### Which of the crystals that contain aluminium has the wanted mean nearest-neighbour distance?

The task is to find, among 10 crystals that contain aluminium, a crystal whose mean nearest-neighbour distance is 1.99 Å, to within 0.01 Å. Each candidate is calculated in turn with PBE in the unnamed plane-wave code. For each candidate we already know the mean atomic mass, as the following table shows.

| candidate | structure | mean atomic mass (u) |
|---|---|---|
| ScAlInN3 | Cc | 38.13 |
| Al7Co4Ni3 | P3m1 | 42.91 |
| Sc4AlN5 | C2/m | 27.68 |
| AlGaCo2Cu2As2 | Pm | 61.44 |
| AlGa4In3As8 | P3m1 | 78.11 |
| Al8Cu2AgAu | C222 | 53.98 |
| ScAlIn2N4 | P2/c | 44.70 |
| Al3GaIn2P6 | P3m1 | 47.18 |
| AlGaFe2 | P4/mmm | 52.10 |
| TaAl2Co3 | Pmma | 68.62 |

Among crystals that contain aluminium, earlier results show a general pattern: where the mean atomic mass is higher, the mean nearest-neighbour distance is mostly larger as well. This helps guide the search.

The first candidate is Al8Cu2AgAu, with a mean nearest-neighbour distance of 2.60 Å. Too high. ScAlInN3, with a lower mean atomic mass of 38.13 u, comes next. It yields 1.99 Å. This matches the target within the tolerance, so this crystal is the one we were looking for.